Finding the biaxial strain in the (0001) plane that gives Al5As3P2 (R3m) a set in-plane stress

At which biaxial strain in the (0001) plane would the in-plane stress of Al5As3P2 (R3m) come to 1.6 GPa, within 0.2 GPa? We answered this with PET-OMat-S runs in UPET. Runs were possible only at -1, -0.5, +0.5 and +1 %.

The first run, at -1 %, gave -1.7 GPa. The value was too low. Since more stretching needs more tensile stress, the next run used +0.5 %, which gave 0.8 GPa. A straight line through the last two runs reached the target at about +0.98 %. The nearest available setting was +1 %, which gave 1.6 GPa. This met the target of 1.6 GPa within the tolerance after three runs in total.